Among 10 crystals that contain selenium, we look for an effective electron mass of 0.05 mₑ, within 0.01 mₑ, and run PBE in CP2K on one candidate at a time. The crystal structures stem from an earlier PBEsol relaxation.

Earlier calculations give the minimum direct gap of each candidate, as the table lists.

```
candidate     structure  minimum direct gap (eV)
Cd5TeSe4          I-4m2                      0.5
Cs3Bi7Se12           Cm                      0.6
ZnCdSeS            P3m1                      1.2
Mg4Cd3Se3S4         R3m                      1.2
Zn5Te3Se2           R3m                      0.6
GaCuSeS              Cc                      0.5
Zn8Cd2TeSeS8         Pm                      0.6
ZnSnSe2            P3m1                      1.0
Sc4ZnCdSe8           C2                      2.0
CdSe             P6_3mc                      0.6
```

Among crystals that contain selenium, a larger minimum direct gap mostly goes with a larger effective electron mass, according to earlier results. The search uses this to pick the next candidate.

The first candidate is ZnCdSeS, and its effective electron mass comes out as 0.11 mₑ. Too high. The next candidate, ZnSnSe2, has a smaller minimum direct gap (1.0 eV) and yields 0.37 mₑ. The rule of thumb fails for ZnSnSe2, whose result moves away from the target, showing that the minimum direct gap does not settle everything. The search proceeds. Since the value lies above the target, we choose a smaller minimum direct gap and calculate Cs3Bi7Se12 (0.6 eV), which gives 0.21 mₑ. The result exceeds the target. We therefore pick Cd5TeSe4, whose minimum direct gap is smaller at 0.5 eV, and obtain 0.05 mₑ. This crystal is the one the search looks for, so it ends here.